We searched for the biaxial strain in the (100) plane at which ZnSnO3 (C2/m) had a mean nearest-neighbour distance of 1.9914 Å, allowing a deviation of 0.0005 Å. All runs used PET-OMat-S in UPET. We could only run calculations at -0.8, 0, +0.8 and +1.6 %, so we limited the search to these settings.

At +1.6 %, the first calculation gave 1.9947 Å. At this point the value was too high. We knew that stretching a crystal usually moves its atoms apart, so we chose 0 % as the next setting, on the side that this pointed to. It gave 1.9882 Å.

Using a linear estimate from the last two runs, we expected the target at about +0.79 %. The run at +0.8 %, the nearest available setting, gave 1.9913 Å. That result fell within the tolerance of the target, and we ended the search after three runs.